For MgZn2CdS4 (P3m1), the strain along [0001] under uniaxial stress giving a mean nearest-neighbour distance of 2.3675 Å within 0.0010 Å is sought through PBEsol calculations in Quantum ESPRESSO 7.5. Within this study, simulations are restricted to -3, -1.5, 0, +1.5 and +3 %.

At 0 %, the initial calculation yields 2.3621 Å. Because stretching a crystal usually moves its atoms apart, a result that is too low points to +1.5 % as the next setting. This run gives 2.3674 Å. Agreement with the target of 2.3675 Å is within the tolerance, which concludes the search after two runs.